AuSn (NiAs type): finding the pressure that gives a target product of resistivity and mean free path

Using PBEsol in GPAW 26.7.0, we searched for the pressure at which AuSn (NiAs type) has a product of resistivity and mean free path of 10.45 ×10⁻¹⁶ Ω m², within 0.02 ×10⁻¹⁶ Ω m². Only 0, 2, 4 and 6 GPa are available as settings for the runs.

We started at 4 GPa. This gives 10.53 ×10⁻¹⁶ Ω m².

Since the result is too high, we tried 6 GPa to see the trend. It gives 10.45 ×10⁻¹⁶ Ω m².

This lies within the tolerance, which ends the search after two runs.